Using revPBE in PySCF 2.15.1, I searched for the share of Se replaced by S that brings the ionisation energy of PtSe2 (single layer) to 6.135 eV, within 0.030 eV. Before these calculations, the crystal structures were relaxed with PBE. The settings are limited to 0, 33.3, 66.7 and 100 %, so any run has to use one of them.

My first run was at 66.7 %. It gave 5.868 eV. The value is too low, and one run alone does not show the direction. A second run at 0 % gave 5.589 eV.

The last step went the wrong way, so I tried 100 %, on the other side. It gave 6.127 eV. Since this lies within the tolerance, no further runs were needed. The search took three runs in total.

I collect all the runs from this section in the following table, in the order in which they were made.

| share replaced (%) | ionisation energy (eV) |
|---|---|
| 66.7 | 5.868 |
| 0 | 5.589 |
| 100 | 6.127 |